The question was at which pressure the Fermi velocity of ZnPbTe2 (R-3m) reaches 6.714 ×10⁵ m/s, within 0.030 ×10⁵ m/s. We answered it with LDA calculations in SIESTA 5.4.2. Only the settings 0, 1, 2, 3 and 4 GPa were available for the runs.

The search began at 0 GPa. The result was 6.085 ×10⁵ m/s.

After the first run at the end of the range gave too low a value, the only settings left were on one side of it. We ran 2 GPa next. The result was 6.411 ×10⁵ m/s.

The last two runs, joined by a straight line, pointed to about 3.9 GPa. The next run was at 4 GPa, the nearest available setting, and gave 6.729 ×10⁵ m/s.

That met the target: 4 GPa, with 6.729 ×10⁵ m/s, after three runs.